**Search over biaxial strain in the (0001) plane for a target volume per atom in MnSnO3 (R3c)**

Search log for MnSnO3 (R3c): which biaxial strain in the (0001) plane gives a volume per atom of 11.67 Å³, with a tolerance of 0.03 Å³? Each point is a rigid-ion Morse calculation in LAMMPS 22 Jul 2025. Available settings for the runs: -2, -1, 0, +1 and +2 %, and no others.

Starting point +2 % yields 12.08 Å³.

With the value too high and the fact that stretching a crystal usually gives it more volume, 0 % is the next setting to run. It yields 11.81 Å³.

A straight line through the last two runs reaches the target near -1.0 %. The nearest available setting is -1 %, which gives 11.68 Å³.

This meets the tolerance. Search finished.

For reference, here are the runs above in the sequence they were carried out.

<table>
<tr><th>strain (%)</th><th>volume per atom (Å³)</th></tr>
<tr><td>2</td><td>12.08</td></tr>
<tr><td>0</td><td>11.81</td></tr>
<tr><td>-1</td><td>11.68</td></tr>
</table>